For Al8CoNi7 (Pmmm), we need the biaxial strain in the (001) plane at which its in-plane stress comes to -1.51 GPa within 0.20 GPa. We find it with PBE runs in VASP 6.6.1. The available settings are -1, -0.5, +0.5 and +1 %, and runs are limited to these.

A first run at +0.5 % returns 0.89 GPa. It is known that more stretching needs more tensile stress. As the current value is too high, the search moves to -1 % and obtains -1.49 GPa. That is close enough to the target of -1.51 GPa, and the search stops here.